It is to be determined at which biaxial strain in the (001) plane a strain normal to the plane of -1.407 % ± 0.300 % is obtained for InCuSe2 (P-4m2). r2SCAN calculations are run in GPAW 26.7.0 for this. The runs are restricted to -2, -1, +1 and +2 %.

The first run is made at +2 %, and -2.701 % is obtained. Because a crystal that is stretched in a plane usually gets thinner across it, a value that is too low indicates on which side the next setting should lie. The setting +1 % was taken and yielded -1.351 %. Since the tolerance is satisfied, the search stops at this point, after two runs. Between the runs, interpolation gives about +1.04 % for exactly -1.407 %.